The mean nearest-neighbour distance of In2TeSe (Fmmm) depends on the biaxial strain in the (010) plane. Which biaxial strain in the (010) plane gives 2.884 Å, within 0.001 Å? HSE06 calculations in VASP 6.6.1 are used to find out. Runs are available only at -2.25, -1.5, -0.75 and 0 %.

At 0 %, the first run gives 2.893 Å.

Current value: too high. It is known that stretching a crystal usually moves its atoms apart. That points to -1.5 %, which gives 2.875 Å.

A linear estimate from the last two runs puts the target at about -0.75 %. The next run is at -0.75 %, the nearest setting. Result: 2.884 Å.

This meets the target of 2.884 Å. No further runs.